Candidates with a given effective hole mass from crystals that contain selenium

The target is an effective hole mass of 0.242 mₑ, with a tolerance of 0.030 mₑ, among 10 crystals that contain selenium. Each candidate is calculated in turn with LDA in GPAW 26.7.0. For the crystal structures, a prior relaxation with HSE06+D3 was used. Listed below is the band gap of the candidates, as found in earlier calculations.

| candidate | structure | band gap (eV) |
|---|---|---|
| GeSeS | Pc | 1.627 |
| MoSe2 | R3m | 0.880 |
| H3SeC4 | P2_1/c | 2.446 |
| Bi2TeSeS | C2/m | 0.313 |
| Ga8Se5S3 | P3m1 | 0.933 |
| Bi4TeSe3S2 | Cm | 0.316 |
| GeSeS | P2_1/c | 1.601 |
| AsSe2 | C2 | 1.053 |
| GaSe | P-6m2 | 0.793 |
| Al2Se5 | C2/m | 1.133 |

Within crystals that contain selenium, earlier results point to a larger effective hole mass for those with a larger band gap, in most cases. This serves as a guide in the search.

1. For AsSe2, the first candidate, the result is 0.522 mₑ.
2. That is too high, so a crystal with a smaller band gap comes next: GaSe, with 0.793 eV. It gives 0.246 mₑ.

This crystal is the one that was looked for, found after two runs.